Matching a required band gap within a set of crystals that contain sodium

The task: among 13 crystals that contain sodium, find one with a band gap of 2.87 eV, give or take 0.20 eV. Each candidate is calculated separately with HSE06, using VASP. All crystal structures were first relaxed with PBEsol, and the calculations were then done on those structures.

For every candidate the mean atomic mass is already known. Here it is:

\begin{tabular}{lr}
\hline
candidate & mean atomic mass (u) \\
\hline
Na2HfMoO6 (R3) & 41.6 \\
NaLi5P2 (P3m1) & 15.0 \\
Na2MgPb (P6\_3/mmc) & 69.4 \\
KNaSe (half-Heusler) & 47.0 \\
Na2Ga2Te3Se (Fmm2) & 80.9 \\
NaSn2BiO6 (P4/mmm) & 56.5 \\
Na2Zn3Te4 (P-43m) & 83.6 \\
NaH (rock salt) & 12.0 \\
Na2AlGaO4 (P-3m1) & 25.8 \\
Na3InCo2O6 (C2/m) & 33.1 \\
Na3Li2F5 (I4/mmm) & 17.8 \\
NaLi5Bi2 (P3m1) & 59.5 \\
Na6BiSb (P-6m2) & 58.6 \\
\hline
\end{tabular}

To choose the next candidate, we use a trend from earlier results for crystals that contain sodium: where the mean atomic mass is higher, the band gap is mostly smaller. As a first try we take NaH. The calculated band gap is 4.87 eV. Since the result exceeds the target, the next candidate has a higher mean atomic mass. This is Na3InCo2O6 (33.1 u), which gives 4.00 eV. A linear estimate from the last two results suggests a mean atomic mass of roughly 60.5 u. We take NaLi5Bi2, whose mean atomic mass of 59.5 u is nearest, and get 1.00 eV. Drawing a straight line through the last two points, we expect the target near a mean atomic mass of 43.0 u. The closest candidate left is Na2HfMoO6, at 41.6 u. Its result is 3.10 eV. A straight line through the last two results puts the target at a mean atomic mass of about 43.6 u. Of the remaining candidates, KNaSe comes nearest (47.0 u), and it gives 3.02 eV. This crystal meets the target, and we have found it after five runs.